**Finding the share of As replaced by Sb at which Al2Ga3As4P (Cm) reaches a target lattice parameter a**

In this protocol the share of As replaced by Sb is varied until the lattice parameter a of Al2Ga3As4P (Cm), calculated with PET-OMat-S in UPET, matches 21.94 Å within 0.07 Å. Within the present set of calculations, the setting can take only the values 0, 25, 50, 75 and 100 %, and values in between are not accessible.

Starting at 100 %, we obtain 22.32 Å. With the first run placed at the outermost setting and its result above the target, every remaining candidate lies on one side. The next step is 50 %, and it gives 21.58 Å.

A linear estimate based on the two latest runs puts the target near 74 %. Running at 75 %, the nearest available setting, we obtain 21.92 Å. This lies within the tolerance around the target of 21.94 Å, so the search ends here after three runs.